**Which of the crystals of two elements had the wanted density**

Which of 13 crystals of two elements had a density of 3.1 g/cm³, within 0.4 g/cm³? The density was calculated for one candidate at a time with PBEsol in the unnamed code. Before the search, the mean atomic mass was on hand for all candidates:

| candidate | mean atomic mass (u) |
|---|---|
| PtSb (rock salt) | 158.42 |
| BP (P6_422) | 20.89 |
| Li2Ca (cubic Laves) | 17.99 |
| CoSi2 (P4/mmm) | 38.37 |
| Cr2N (P-31m) | 39.33 |
| MgPd (CsCl type) | 65.36 |
| WC (zinc blende) | 97.93 |
| BeTe (wurtzite) | 68.31 |
| MoS (zinc blende) | 64.00 |
| LiF (P6_3mc) | 12.97 |
| Ca3P2 (Pm-3m) | 36.44 |
| Zr3Si2 (P4/mbm) | 65.97 |
| RhGe (Pnma) | 87.77 |

Earlier results for crystals of two elements showed that those with a higher mean atomic mass mostly had a higher density, and this guided the choice. The first candidate was MgPd, with a density of 7.0 g/cm³. Too high, and the search moved to a lower mean atomic mass, choosing BP (20.89 u), which gave 3.3 g/cm³. This was the crystal in question, since its value lay within the tolerance of the target.